Searching among films with (010) faces for a given ionisation energy

I wanted to find out which of 16 films with (010) faces had an ionisation energy of 5.113 eV, within 0.100 eV. The candidates were calculated one at a time with r2SCAN in VASP 6.6.1. From earlier calculations, the mean nearest-neighbour distance of every candidate was already known. These values are listed below.

| candidate | crystal structure | film | mean nearest-neighbour distance (Å) |
|---|---|---|---|
| Si2GeSnC2(010) | Cm | 6.9 Å | 1.97 |
| Cu2GeS3(010) | Cc | 16.7 Å | 2.24 |
| Cd4TeSeS2(010) | Cm | 6.4 Å | 2.56 |
| In4AsP3(010) | Cm | 8.4 Å | 2.53 |
| Ge2SiN4(010) | P2_1/m | 7.6 Å | 1.74 |
| ScInN2(010) | Pmmn | 6.9 Å | 2.25 |
| ZrHfO4(010) | Pc | 10.1 Å | 2.06 |
| KSeCN(010) | Pbcm | 6.7 Å | 1.73 |
| Al4AsP3(010) | Cm | 9.8 Å | 2.35 |
| AlGaIn4N6(010) | Cm | 10.2 Å | 1.98 |
| BaSnS2(010) | P2_1/c | 6.2 Å | 2.68 |
| TaNbO5(010) | P2_1/m | 3.8 Å | 1.85 |
| KCSN(010) | Pbcm | 16.4 Å | 1.72 |
| Nb2O5(010) | Pmmn | 6.5 Å | 1.87 |
| Al2GaInSb2P2(010) | Cm | 6.2 Å | 2.46 |
| Ti2N2O(010) | Cc | 7.7 Å | 1.88 |

Earlier results showed a trend for films with (010) faces: those with a larger mean nearest-neighbour distance mostly had a lower ionisation energy. This guided which candidate was tried. I started with ZrHfO4(010), which gave 7.346 eV. Since the result was above the target, I moved to a larger mean nearest-neighbour distance and took BaSnS2(010) (2.68 Å). This gave 4.108 eV. A linear estimate based on the last two results gave a mean nearest-neighbour distance of about 2.49 Å. The closest remaining candidate, Al2GaInSb2P2(010) at 2.46 Å, gave 5.170 eV. This was the crystal that was being looked for, so the search ended.